# Protocol: selecting one of the lead-doped crystals by its change in volume per atom

The question is which of 12 lead-doped crystals has a change in volume per atom of 1.516 %, within 0.100 %. I calculate the change in volume per atom for one candidate at a time with LDA in CP2K. For each candidate the distance to the site's neighbours is available from earlier calculations and is listed here.

```
candidate   crystal structure                      defect  mean distance to neighbours (Å)
Al2GaInP4               P-42m  Pb-doped, cell of 32 atoms                           2.6078
GaB4P2N3                  R3m  Pb-doped, cell of 40 atoms                           2.0854
SbTe2               CdI2 type  Pb-doped, cell of 27 atoms                           3.1143
CaF2                 fluorite  Pb-doped, cell of 48 atoms                           2.4491
AlGa5As2P4               P3m1  Pb-doped, cell of 36 atoms                           2.5955
Al3BAs2P2                P3m1  Pb-doped, cell of 32 atoms                           2.5451
CdP2                   Pna2_1  Pb-doped, cell of 24 atoms                           2.5319
NaBi2             cubic Laves  Pb-doped, cell of 24 atoms                           3.2239
GaInSb2                  P3m1  Pb-doped, cell of 36 atoms                           2.8545
ZnSnP2                  I-42d  Pb-doped, cell of 40 atoms                           2.5499
Bi3Te2S                 P-3m1  Pb-doped, cell of 36 atoms                           3.1411
Mo3Sb7                  Im-3m  Pb-doped, cell of 40 atoms                           2.9795
```

For lead-doped crystals, earlier results show the distance to the site's neighbours and the change in volume per atom mostly moving in opposite directions: a larger distance to the site's neighbours, a smaller change in volume per atom. I choose the candidates with this in mind. The first candidate is Pb-doped Mo3Sb7, which gives 0.320 %. Since the result falls short of the target, I choose Pb-doped Al2GaInP4, with a smaller distance to the site's neighbours of 2.6078 Å. It yields 0.871 %. A straight line through the last two results puts the target at a distance to the site's neighbours of about 2.1727 Å. Among the remaining candidates, Pb-doped GaB4P2N3 comes nearest (2.0854 Å). It gives 2.692 %. Linear estimate from the last two results: the target at a distance to the site's neighbours near 2.4228 Å. The closest remaining candidate is Pb-doped CaF2, with 2.4491 Å, and it yields 1.583 %. This is the crystal sought. The search is complete.